## Searching crystals of space group Imma for a wanted band gap

The search runs over 11 crystals of space group Imma. The target band gap is 3.429 eV, within 0.200 eV. One candidate at a time gets an HSE06 calculation in VASP.

For each candidate, the mean atomic mass is already known. Here it is:

```
candidate   mean atomic mass (u)
PbZrO3                        69
Be4SO3                        15
SrSnO3                        51
BaLiCuO2                      48
MgAlGaO4                      26
SnSO                          56
Y2Cu2SeSO2                    56
MgZrO3                        33
Ca3SiO                        33
SrZrO3                        45
Sr3SiO                        61
```

For crystals of space group Imma, a higher mean atomic mass mostly goes with a smaller band gap. That is what earlier results show. So it guides which candidate we pick.

1. Take MgAlGaO4 first. It gives 5.812 eV.
2. Too high. We move to BaLiCuO2, whose mean atomic mass is higher at 48 u. That gives 3.492 eV.

That result falls inside the tolerance. The search ends here with this crystal, after two runs.